# Which of the films with (110) faces that contain selenium has the wanted electron affinity

Goal: an electron affinity of 3.720 eV, within 0.060 eV. Candidates: 10 films with (110) faces that contain selenium. Method: r2SCAN in VASP 6.6.1, one candidate per run. Earlier calculations provide the mean nearest-neighbour distance. The table shows it for each candidate.

| candidate | crystal structure | film | mean nearest-neighbour distance (Å) |
|---|---|---|---|
| SrMgSe2(110) | P4/mmm | 8.9 Å | 2.8062 |
| InCuSe2(110) | I-42d | 8.1 Å | 2.4171 |
| TlCuSe2(110) | I-42d | 4.1 Å | 2.4003 |
| RhPSe(110) | P2_13 | 8.2 Å | 2.2910 |
| Pb2SeS(110) | P4/mmm | 12.0 Å | 2.7715 |
| BeSe(110) | zinc blende | 5.4 Å | 2.1770 |
| ZrSeS(110) | Imma | 8.0 Å | 2.5308 |
| Cd2SeS(110) | – | 9 Å, S at the surface | 2.5367 |
| SrSe(110) | rock salt | 6.6 Å | 3.0860 |
| SnSe(110) | rock salt | 8.4 Å | 2.7657 |

Earlier results for films with (110) faces that contain selenium help here. In these, the electron affinity is mostly smaller when the mean nearest-neighbour distance is larger.

The calculation for ZrSeS(110) comes first. It gives an electron affinity of 5.095 eV.

The result is above the target. We pick a crystal with a larger mean nearest-neighbour distance. This is SrSe(110), at 3.0860 Å. It gives 2.346 eV.

Linear estimate for the mean nearest-neighbour distance: about 2.8085 Å. Nearest remaining candidate: SrMgSe2(110), with 2.8062 Å. Result: 3.180 eV.

Draw a straight line through the last two results. It meets the target at a mean nearest-neighbour distance of about 2.6250 Å. So we try Cd2SeS(110), whose mean nearest-neighbour distance is 2.5367 Å. It gives 4.352 eV.

A straight line through the last two results puts the target at a mean nearest-neighbour distance of about 2.6820 Å. Of those left, SnSe(110) comes nearest, with 2.7657 Å. It gives 3.716 eV.

This crystal matches the target. The search ends.